C (diamond): the pressure is sought at which the change in volume per atom equals -3.3 % within 0.1 %. Runs use PBEsol in VASP 6.6.1. The available settings are limited to 4, 8, 12 and 16 GPa.

The first run, at 4 GPa, gives -0.9 %. Run one sat at the edge of the available settings and came out too high. With one side left to search, 12 GPa is next. Result: -2.5 %. From a straight line through the two latest results, the target is expected near 16.0 GPa. At 16 GPa, the nearest setting available, the result is -3.3 %. The result lies within tolerance. Total: three runs.